**Step by step: setting the strain normal to the plane of Cu3Sn (Pmmn) with the biaxial strain in the (001) plane**

Here we search for the biaxial strain in the (001) plane that gives Cu3Sn (Pmmn) a strain normal to the plane of 3.9 %, to within 0.4 %. The calculations are done with SevenNet-l3i5, using SevenNet. Only the following settings are open to us for calculations: -2.4, -1.2, +1.2 and +2.4 %. Any answer must come from one of these.

As a starting point we choose −1.2 %, and the calculation gives 1.9 %.

The value so far is too low. We know that a crystal that is stretched in a plane usually gets thinner across it, so the next setting should lie on the side this points to. We try −2.4 %, which gives 3.9 %.

Because this is within the tolerance, the search is finished after two runs.